Exercise: at which biaxial strain in the (001) plane does the minimum direct gap of ZrTiPb2O6 (P4mm) reach 3.591 eV, within 0.020 eV? We answer this with calculations using HSE06 in VASP. Before these calculations, the structures had been relaxed with PBE. A calculation is possible at 0, +0.5, +1 and +1.5 %, but at no other setting.

At 0 %, the first calculation gives 3.866 eV. Step 2. The value from the first run is too high. That run used an end setting, so all remaining settings lie on one side of it. We take +0.5 % next. The result is 3.708 eV. A linear estimate from the last two runs gives about +0.87 %. The nearest available setting is +1 %. There we get 3.594 eV. This is within the tolerance, so the search ends.